The density of ScGaO3 (P6_3/mmc) as a function of biaxial strain in the (11-20) plane

We ask at which biaxial strain in the (11-20) plane the density of ScGaO3 (P6_3/mmc) reaches 4.784 g/cm³, within 0.010 g/cm³, and answer with r2SCAN calculations in the unnamed plane-wave code. Runs are available at -2.4, -1.2, 0, +1.2 and +2.4 % and at no other setting.

The search begins at 0 %, which gives 4.915 g/cm³. With the value too high, the study turns to the side that the physics favours, because stretching a crystal usually lowers its density. It runs +1.2 % and obtains 4.851 g/cm³. From the last two runs, a linear estimate puts the target at about +2.5 %. The run at +2.4 %, the nearest available setting, returns 4.785 g/cm³. With this the search reaches 4.784 g/cm³ within the tolerance and stops.